## The minimum direct gap of MgTe (P6_3/mmc) as a function of pressure

At which pressure does the minimum direct gap of MgTe (P6_3/mmc) come to 1.693 eV, to within 0.002 eV? This question is addressed through G0W0@PBE calculations carried out in ABINIT. Structural relaxation had been carried out in advance with LDA, and the resulting geometries were used as given. Calculations can be carried out only at the following settings: 0, 2, 4, 6 and 8 GPa.

The initial run was made at 0 GPa and produced 1.619 eV. The starting setting was the most extreme one available. Its value fell short of the target. Settings on the far side do not exist, so the search moved the other way. With 2 GPa, the value is 1.664 eV. A linear estimate from the last two results places the target at about 3.3 GPa. The run was made at 4 GPa, the closest setting available, and yielded 1.693 eV. This lies within the tolerance of the target, and the search is concluded after three runs.